**Screening of crystals of three elements for a specified density**

To determine which of 13 crystals of three elements has a density of 10.828 g/cm³ (tolerance 0.400 g/cm³), successive LDA calculations were performed in GPAW, one candidate at a time.

The candidates and their known mean atomic masses are listed in the table below.

| candidate | structure | mean atomic mass (u) |
|---|---|---|
| RuMoSi | half-Heusler | 75.03 |
| LiInTe2 | P3m1 | 94.24 |
| CaCO3 | R-3c | 20.02 |
| Al2SeS | P6_3mc | 41.25 |
| LuPd2Pb | Heusler | 148.75 |
| Ga4Sb3P | P-43m | 84.39 |
| Ta2VC3 | I4/mmm | 74.81 |
| Cs2ZnS2 | Ibam | 79.06 |
| ZrPtSi | Pnma | 104.80 |
| BaRu2As2 | I4/mmm | 97.86 |
| Al3Sb2As | I-4m2 | 66.56 |
| LiInTe2 | I-42d | 94.24 |
| GaAlAs2 | Pmc2_1 | 61.64 |

For crystals of three elements, previous calculations indicate that those with a higher mean atomic mass mostly also have a higher density, and the next candidate was chosen on this basis. The search started with Cs2ZnS2, yielding 4.465 g/cm³. The result lies below the target. The next candidate, LuPd2Pb, has a higher mean atomic mass (148.75 u) and gave 13.505 g/cm³. With the result above the target, the search moved to ZrPtSi, whose mean atomic mass is lower at 104.80 u, and obtained 11.043 g/cm³. This crystal thus satisfies the target of 10.828 g/cm³ and concludes the search.